The question here is at which biaxial strain in the (001) plane the minimum direct gap of AgNbO3 (P4/mbm) reaches 0.965 eV, within 0.008 eV. It is answered with PBE calculations in CP2K. Before these calculations, each structure was relaxed with PBEsol. For this question the available runs cover -2, -1, 0, +1 and +2 % only.

Starting at 0 %, the calculation gives 0.868 eV.

Since the result is too low and one run cannot indicate the direction, −1 % is tried next, with the result 0.826 eV.

A linear estimate from the last two results puts the target near +2.3 %, so the next run is at +2 %, the closest setting available, and gives 0.962 eV.

This result lies within the tolerance, and the search ends.